### Finding the biaxial strain in its plane that gives BiSb3Te6 (single layer) the wanted ionisation energy

This memo tracks a search on BiSb3Te6 (single layer). The biaxial strain in its plane is varied until the ionisation energy is 5.56 eV within 0.01 eV. All runs use HSEsol in VASP. The input structures had already been relaxed using PBE. Results can be obtained only for 0, +1, +2 and +3 %.

Run 1 at +2 % gives 5.62 eV. Too high, and one point cannot show the trend. Second run at +1 %: 5.56 eV. That meets the target of 5.56 eV within the tolerance. No further runs are needed.